We want a lattice parameter c of 4.4412 Å for ZrTiN2 (P4/mmm), within 0.0020 Å. The setting to change is the pressure. All runs are PBE calculations in CP2K 2026.2. The available settings are 0, 1.5, 3 and 6 GPa. Runs at any other setting are not possible.

The first setting is 0 GPa. It gives 4.4486 Å.

With the value too high, and knowing that pressure usually shortens the lattice parameters, we choose 3 GPa. This run gives 4.4318 Å.

Fit a straight line to the last two points. It predicts the target at about 1.3 GPa. So we try 1.5 GPa, which gives 4.4401 Å.

The result lies within the tolerance of the target value. We stop.

The runs are summed up in the table that follows. They appear in the order in which they were made.

| pressure (GPa) | c (Å) |
|---|---|
| 0 | 4.4486 |
| 3 | 4.4318 |
| 1.5 | 4.4401 |